The aim is to determine the pressure at which the Fermi velocity of GaCuO2 (I4mm) reaches 4.714 ×10⁵ m/s to within 0.100 ×10⁵ m/s. The question is addressed through calculations with r2SCAN+D3(BJ)-ATM in the unnamed plane-wave code. The calculations were performed on crystal structures that had first been relaxed with r2SCAN+D3(BJ). Runs were possible at 0, 4, 8, 12 and 16 GPa only, and the discussion below is confined to these settings.

Beginning at 0 GPa, the first run returns 3.548 ×10⁵ m/s. An extreme setting was chosen for the first run, and the result falls short of the target. Consequently the search is confined to one side of the range. The next run, at 8 GPa, returns 4.726 ×10⁵ m/s.

This is sufficiently close to the target value of 4.714 ×10⁵ m/s, and the search ends here. Between the runs, interpolation gives about 7.92 GPa as the setting at which the value would be exactly 4.714 ×10⁵ m/s.